## Determination of the strain along [100] under uniaxial stress at which TaW2Si4Ge2 (Cm) attains a specified density

The strain along [100] under uniaxial stress at which the density of TaW2Si4Ge2 (Cm) reaches 10.467 g/cm³, within 0.020 g/cm³, is sought. It is determined by calculations with r2SCAN in VASP 6.6.1. Calculations are available only at the settings -2, -1, 0, +1 and +2 %.

The search is begun at 0 %, where 10.403 g/cm³ is found. A value that is too low has been obtained up to this point. Given that stretching a crystal usually lowers its density, the next run is made at −2 %. The result is 10.554 g/cm³. From a straight line through the two latest points, the target is expected at about −0.8 %. A run at −1 %, the nearest possible setting, gives 10.478 g/cm³. The result agrees with the target, 10.467 g/cm³, to within the tolerance. The search is therefore stopped.

The calculations referred to above are collected in the table that follows, listed in sequence.

| strain (%) | density (g/cm³) |
|---|---|
| 0 | 10.403 |
| −2 | 10.554 |
| −1 | 10.478 |